A search among crystals that contain lanthanum for a chosen volume per atom

SevenNet-l3i5 calculations in SevenNet, done one candidate at a time, are used to find which of 10 crystals that contain lanthanum has a volume per atom within 0.40 Å³ of 14.06 Å³. We already have the mean atomic mass for each crystal, as follows.

<table>
<tr><th>candidate</th><th>structure</th><th>mean atomic mass (u)</th></tr>
<tr><td>LaIrGe</td><td>I4_1md</td><td>134.6</td></tr>
<tr><td>Ba2LaNbO6</td><td>Fm-3m</td><td>60.2</td></tr>
<tr><td>LaZnPt4</td><td>Cmmm</td><td>164.1</td></tr>
<tr><td>LaTiSeO2</td><td>P4/mmm</td><td>59.5</td></tr>
<tr><td>La2YScO6</td><td>P3m1</td><td>50.8</td></tr>
<tr><td>La5Ge3</td><td>P6_3/mcm</td><td>114.1</td></tr>
<tr><td>NaLaZr2O6</td><td>Imm2</td><td>44.0</td></tr>
<tr><td>KLaHf2O6</td><td>Fm-3m</td><td>63.1</td></tr>
<tr><td>LaPd5</td><td>P6/mmm</td><td>111.8</td></tr>
<tr><td>La2LuScO6</td><td>P3m1</td><td>59.4</td></tr>
</table>

Earlier results for crystals that contain lanthanum show that those with a higher mean atomic mass mostly have a larger volume per atom, and we use this to guide the choice.

The first candidate is LaPd5, and its volume per atom comes out as 18.93 Å³. The value is too high. KLaHf2O6, whose mean atomic mass is lower at 63.1 u, comes next and gives 14.09 Å³. This matches the target of 14.06 Å³ within the tolerance, so this crystal is the one we were looking for, found after two runs.